Finding the strain along [010] under uniaxial stress at which Al2GaInP4 (Pm) reaches a target minimum direct gap

To answer at which strain along [010] under uniaxial stress the minimum direct gap of Al2GaInP4 (Pm) reaches 1.437 eV within 0.005 eV, runs with PBEsol in VASP 6.6.1 are carried out. Only the settings -1.5, -0.75, 0, +0.75 and +1.5 % were available for the runs.

First, 0 % is tried, giving 1.415 eV. This is too low, and a single run does not show which way to go, so a second run is made at +1.5 %. It gives 1.355 eV. From a straight line through the last two points, about -0.55 % should reach the target. Running at the nearest setting, -0.75 %, gives 1.437 eV. The tolerance is satisfied at this point, which concludes the search.